At which strain along [1-100] under uniaxial stress does the volume per atom of InAgO2 (R-3m) come to 14.678 Å³, within 0.020 Å³? This is determined with r2SCAN in the unnamed code. No settings other than -2.4, -1.2, 0, +1.2 and +2.4 % were considered in the runs.

The search is started at 0 %, which gives 14.751 Å³.

So far the value is too high. −2.4 % is tried next, since stretching a crystal usually gives it more volume. It gives 14.583 Å³.

A linear estimate from the last two runs places the target at about −1.0 %, so the nearest available setting, −1.2 %, is used. It gives 14.666 Å³.

The target of 14.678 Å³ is met within the tolerance, and the search is stopped.